**Search over biaxial strain in the (0001) plane for a target in-plane stress in Cu (hcp)**

At which biaxial strain in the (0001) plane does the in-plane stress of Cu (hcp) come to 3.2 GPa, within 0.4 GPa? This is determined by calculations with MEAM in LAMMPS 22 Jul 2025. No settings other than -1.6, -0.8, +0.8 and +1.6 % can be run.

The first run, at +1.6 %, gives 4.0 GPa. The result so far is too high, and more stretching needs more tensile stress. On that basis the search continues with +0.8 %, which returns 2.1 GPa. Between +0.8 % and +1.6 % there is no further setting to try, and the target of 3.2 GPa sits between their results without either being close enough. The nearest value is 4.0 GPa, from +1.6 %. Interpolation between the two points puts the target at about +1.26 %.